Locating the biaxial strain in the (11-20) plane at which SiO2 (P6_222) attains a required volume per atom

This section describes a search for the biaxial strain in the (11-20) plane at which the calculated volume per atom of SiO2 (P6_222) equals 13.80 Å³ within 0.02 Å³. All runs used LDA as implemented in VASP. Runs are available at 0, +1, +2 and +3 % and at no other settings.

We began at 0 %, which yields 13.63 Å³.
Given that stretching a crystal usually gives it more volume, and that the value found so far is too low, the search continues at +2 %. The result there is 13.88 Å³.
The last two values, joined by a straight line, point to about +1.4 %. Since +1 % is the closest available setting, it was used next and gives 13.76 Å³.
Although the target of 13.80 Å³ is bracketed by the results for the adjacent settings +1 % and +2 %, both lie outside the tolerance. Of the two, +1 % gives the closer value, 13.76 Å³. Linear interpolation suggests that the target would be reached at roughly +1.3 %.

A full record of the runs, in the order in which they were made, is given below.

<table>
<tr><th>strain (%)</th><th>volume per atom (Å³)</th></tr>
<tr><td>0</td><td>13.63</td></tr>
<tr><td>2</td><td>13.88</td></tr>
<tr><td>1</td><td>13.76</td></tr>
</table>